## Which of the crystals of space group I-42m has the wanted formation energy

Aim: among 15 crystals of space group I-42m, find one with a formation energy of -0.635 eV/atom, within 0.100 eV/atom. Candidates are calculated one by one with PBE in VASP. Earlier calculations give the mean nearest-neighbour distance of each candidate, as listed below.

```
candidate   mean nearest-neighbour distance (Å)
LuYIn2O6                                   2.15
La2MoO6                                    2.07
ZrHf2SnO8                                  2.04
LiLaSn2O6                                  2.15
Rb3TaSe4                                   2.80
Li3AsTe4                                   2.68
LuScAl2O6                                  1.94
In2TlSbS4                                  2.68
Ga2NiSe4                                   2.40
Zn2GaCuSe4                                 2.45
KNbAg2S4                                   2.48
Zr3HfO8                                    2.07
CaZrAl2Se6                                 2.61
FeCu2SnS4                                  2.33
Ga4Sb3As                                   2.58
```

Among crystals of space group I-42m, a larger mean nearest-neighbour distance has mostly gone with a higher formation energy in earlier results. The search uses this as a guide, within crystals of space group I-42m. First candidate: LiLaSn2O6. It gives -2.064 eV/atom. Below the target, so the search moves to a larger mean nearest-neighbour distance. KNbAg2S4, with 2.48 Å, gives -0.703 eV/atom. The crystal matches the target of -0.635 eV/atom, so no further crystals need checking.